Matching a target density of states near the Fermi level within a set of films that contain iron

Which of 12 films that contain iron has a density of states near the Fermi level of 0.472 states/eV per atom, within 0.020 states/eV per atom? To answer this, we run PBE calculations in GPAW, one candidate at a time. From earlier calculations, I already know the mean nearest-neighbour distance of every candidate:

| candidate | crystal structure | film | mean nearest-neighbour distance (Å) |
|---|---|---|---|
| FeRu(110) | CsCl type | 4.2 Å | 2.53 |
| FeNi(110) | P4/nmm | 5.3 Å | 2.47 |
| FeCoB2(100) | Pmn2_1 | 6.0 Å | 1.93 |
| AlFeCo2(110) | P4/mmm | 8.1 Å | 2.42 |
| Fe3Ni5Cu2(110) | – | 9 Å, Cu at the surface | 2.48 |
| Mn2FeGe(100) | Ama2 | 6.2 Å | 2.50 |
| Mn2Fe3(001) | – | 7 Å, Mn at the surface | 2.46 |
| FeB(001) | Pnma | 6.0 Å | 1.90 |
| FeBC(10-10) | P6_3mc | 9.4 Å | 1.74 |
| FeCoN(100) | Pmn2_1 | 4.2 Å | 1.85 |
| FeCo2(0001) | P-3m1 | 6.2 Å | 2.49 |
| Fe2SiGe(001) | P2_1 | 4.6 Å | 2.35 |

Earlier results show a trend for films that contain iron. When their mean nearest-neighbour distance is larger, their density of states near the Fermi level is mostly higher as well, so I let this guide the choice. Our first calculation treats FeCoB2(100) and gives a density of states near the Fermi level of 0.647 states/eV per atom. This is above the target, so we pick a crystal with a smaller mean nearest-neighbour distance next: FeBC(10-10), with a mean nearest-neighbour distance of 1.74 Å. It gives 0.479 states/eV per atom. The result falls within the tolerance, so this is the crystal the search is after.